A search among cadmium-doped crystals that contain oxygen for a crystal with a given change in volume per atom

Which of 12 cadmium-doped crystals that contain oxygen has a change in volume per atom of 3.789 %, within 0.100 %? We calculate the change in volume per atom one candidate at a time with MACE-MPA-0 in MACE. The distance to the site's neighbours of each candidate is known from earlier calculations and is listed in the following table.

| candidate | crystal structure | defect | mean distance to neighbours (Å) |
|---|---|---|---|
| Li2ZrTeO6 | R3 | Cd-doped, cell of 40 atoms | 2.1839 |
| AlGa2InO6 | Cm | Cd-doped, cell of 30 atoms | 2.1386 |
| SiO2 | P3_221 | Cd-doped, cell of 54 atoms | 2.0980 |
| AlIn3O6 | R3 | Cd-doped, cell of 40 atoms | 2.3488 |
| AlGaIn2O6 | P-6m2 | Cd-doped, cell of 40 atoms | 2.1836 |
| GaInCu2O4 | P-3m1 | Cd-doped, cell of 32 atoms | 2.2726 |
| YGaO3 | P6_3cm | Cd-doped, cell of 30 atoms | 2.2980 |
| Mg3Zn5O8 | Imm2 | Cd-doped, cell of 32 atoms | 2.2001 |
| ScInCu2O4 | P2/m | Cd-doped, cell of 32 atoms | 2.3434 |
| AlGaCu2O4 | C2/m | Cd-doped, +2.4% biaxial strain in the (10-10) plane, cell of 32 atoms | 2.2006 |
| ScFeBi2O6 | R3 | Cd-doped, cell of 30 atoms | 2.4133 |
| ScAl2InO6 | R3 | Cd-doped, cell of 40 atoms | 2.2584 |

Earlier results for cadmium-doped crystals that contain oxygen show that those with a larger distance to the site's neighbours mostly have a smaller change in volume per atom, and this guided the choice of candidates. The search starts with Cd-doped ScAl2InO6, for which the change in volume per atom is 5.489 %. Since the result lies above the target, we turn to a crystal with a larger distance to the site's neighbours, namely Cd-doped ScInCu2O4 (2.3434 Å), which yields 0.954 %. A straight line through the last two results puts the target at a distance to the site's neighbours of about 2.2903 Å. Of the remaining candidates, Cd-doped YGaO3 comes closest (2.2980 Å), and it gives 3.700 %. Since this result lies within the tolerance, the crystal is the one sought, and no further candidates were needed.